The question for CoCu2 (I4/mmm) is at which thickness of a film with (001) faces its mean nearest-neighbour distance reaches 2.492 Å, within 0.002 Å. I am answering it with MEAM calculations in LAMMPS. I have set up calculations at 5.6, 11.2, 16.8 and 22.5 Å only. Settings between these values are not possible.

My first calculation was at 22.5 Å. The result is 2.522 Å. Since the first value, taken at one end of the available settings, was too high, the remaining candidates all lie on a single side. Next comes 16.8 Å, and it gives 2.515 Å. The last step went the right way but not far enough, so I moved on to 11.2 Å, which gives 2.501 Å. The direction was right, but the step was too short. The next run, further on at 5.6 Å, gives 2.491 Å. This meets the target within the tolerance, so I concluded the search after four runs.